MgSe (wurtzite): determination of the thickness of a film with (10-10) faces that yields a specified band gap

The aim is to find the thickness of a film with (10-10) faces at which the band gap of MgSe (wurtzite) reaches 2.61 eV, within 0.02 eV. This is determined by calculations with PBEsol in GPAW. Runs can be carried out at 3.7, 7.3, 11 and 14.6 Å and at no other settings.

Starting at 3.7 Å gave 3.13 eV. A value that was too high was obtained with the first run, which used an extreme setting. Settings on one side only are left to be tried. 7.3 Å was run next and yielded 2.73 eV. The last step went in the right direction but not far enough, so the next run was made further on, at 11 Å. It gave 2.60 eV. The target of 2.61 eV is thereby met within the tolerance, and the search was stopped.